On the pressure required for a given volume per atom of W (bcc)

For W (bcc), the pressure is sought at which the volume per atom equals 15.520 Å³ within a tolerance of 0.040 Å³. The calculations are done with PBEsol in the unnamed plane-wave code. The settings for which runs can be made are limited to 0, 4, 8, 12 and 16 GPa. Values between or beyond these cannot be calculated.

The search begins at 8 GPa, where the result is 15.321 Å³. The result so far is too low, and since pressure lowers the volume per atom, the setting 0 GPa is the appropriate next step. It gives 15.691 Å³. A straight line through the last two runs reaches the target at about 3.7 GPa. The nearest available setting is 4 GPa, which gives 15.501 Å³. This result is acceptable within the tolerance, which ends the search.